r2SCAN calculations in VASP 6.6.1 locate the biaxial strain in the (100) plane that gives NbPd3 (I4/mmm) a volume per atom of 15.48 Å³, within 0.02 Å³. The available runs cover -1.6, -0.8, 0, +0.8 and +1.6 % and no settings in between.

We start at 0 % and obtain 15.30 Å³.

The current result is too low, and stretching a crystal usually gives it more volume. The search therefore tries +0.8 % next and obtains 15.39 Å³.

A straight line through the last two runs reaches the target at about +1.60 %. The nearest available setting is +1.6 %, which gives 15.48 Å³.

This lies within the tolerance around the target of 15.48 Å³, so the search stops after three runs.